Search over 13 films with (100) faces that contain oxygen for an ionisation energy of 5.09 eV, within 0.10 eV. One PBEsol calculation per candidate, run in the unnamed code. The candidates and their mean nearest-neighbour distances, as found in earlier calculations, are as follows.

```
candidate          crystal structure    film  mean nearest-neighbour distance (Å)
TiO2(100)                       Pbcn   9.1 Å                               1.8351
CaSO4(100)                      Cmcm   3.5 Å                               1.6318
SrZnO2(100)                     Pnma  14.5 Å                               2.0522
Sr2TaGaO6(100)                  I4/m   8.3 Å                               2.0189
MgBi2O6(100)                P4_2/mnm   7.3 Å                               2.0465
KLaTi2O6(100)                  I-42m   5.5 Å                               1.9670
Sr2Fe2Se2OF2(100)             I4/mmm   4.0 Å                               2.2902
LaTaSiGeO8(100)                I-4m2  10.4 Å                               1.7796
SiGeO4(100)                     P2_1  13.0 Å                               1.6323
NbGaO4(100)                    I-4m2   5.7 Å                               1.8854
ScHfTaO6(100)                 P4_2nm   7.2 Å                               1.9499
KLaTiO4(100)                  P4/nmm   7.6 Å                               2.0852
Li3SbO4(100)                  I4/mmm   8.3 Å                               1.9766
```

For films with (100) faces that contain oxygen, earlier results link mean nearest-neighbour distance and ionisation energy: where the mean nearest-neighbour distance is larger, the ionisation energy is mostly lower. This sets the order of the search.

First candidate: Sr2Fe2Se2OF2(100), ionisation energy 4.29 eV. The result is too low. Moving to a smaller mean nearest-neighbour distance, KLaTiO4(100) at 2.0852 Å gives 4.61 eV. Drawing a straight line through the last two results gives about 1.7777 Å for the mean nearest-neighbour distance. Of those left, LaTaSiGeO8(100) (1.7796 Å) is nearest: 6.94 eV. A linear estimate puts the target at a mean nearest-neighbour distance of about 2.0222 Å. Sr2TaGaO6(100) comes nearest with 2.0189 Å and yields 5.88 eV. Too high. SrZnO2(100), whose mean nearest-neighbour distance is 2.0522 Å, is larger in mean nearest-neighbour distance and gives 5.06 eV. This crystal meets the target within the tolerance. The search stops here.